## Share of In replaced by Mg needed for In2Pt (antifluorite) to reach a target lattice parameter a

Calculations with PBEsol in VASP 6.6.1 were run to find the share of In replaced by Mg that brought the lattice parameter a of In2Pt (antifluorite) to 6.355 Å within 0.002 Å. Only the settings 0, 6.25, 12.5 and 25 % were available for runs.

The first run, at 0 %, gave 6.373 Å.

The search started from an end setting, where the value was found to be too high. This left settings on one side only. 12.5 % followed and yielded 6.355 Å.

This was within the tolerance, and the search ended after two runs.